The goal is to find the biaxial strain in the (111) plane at which the volume per atom of TiCo4W (F-43m) comes to 12.407 Å³, give or take 0.020 Å³. The tool for this is MACE-MPA-0, run in MACE 0.3.16. Runs were possible at a fixed set of values, namely 0, +0.75, +1.5 and +2.25 %.

The first run, at 0 %, gives 12.216 Å³. The result is too low. Basic physics says that stretching a crystal usually gives it more volume. This makes +0.75 % the sensible next setting. It returns 12.317 Å³.

A linear estimate from the last two runs puts the target near +1.42 %. We run at +1.5 %, the nearest setting. The result is 12.420 Å³. This result is close enough to the target of 12.407 Å³. The search is over after three runs.

The runs are gathered in the table that follows. Their order matches the order in which they were made.

```
strain (%)  volume per atom (Å³)
0                         12.216
0.75                      12.317
1.5                       12.420
```